**Which of the crystals that contain nitrogen has the wanted density**

Task: pick out, from 14 crystals that contain nitrogen, one with a density of 6.921 g/cm³ (within 0.300 g/cm³). The density comes from SCAN runs in VASP, one crystal per run. The table below gives the known mean atomic mass of each candidate.

```
candidate  structure  mean atomic mass (u)
Y2AlInN4       P-4m2                 46.96
Zr5C2N3         R-3m                 52.22
Zr2HfTiN2       Amm2                 72.80
TaW2N3           R32                 98.44
TiN         P6_3/mmc                 30.94
ScAl2GaN4     P4/mmm                 28.08
HfTiN2         P-6m2                 63.59
TaCrN2          Imm2                 65.24
Nb4N3         I4/mmm                 59.09
CaTaNO2         P4mm                 53.41
GaBN2            R3m                 27.14
ScGaN2         P-4m2                 35.67
TiVN2         P4/mmm                 31.71
Ti4AlCN4         R3m                 28.65
```

In crystals that contain nitrogen, mean atomic mass and density mostly move together. Those with a higher mean atomic mass tend to have a higher density. We choose with this in mind.

1. We begin with Nb4N3. It gives 8.306 g/cm³.
2. This is above the target. Next comes Y2AlInN4, whose mean atomic mass is lower: 46.96 u. It gives 5.241 g/cm³.
3. The last two results, joined by a straight line, point to a mean atomic mass of roughly 53.61 u. Next: CaTaNO2 (53.41 u), result 6.628 g/cm³.

This is the crystal we were looking for.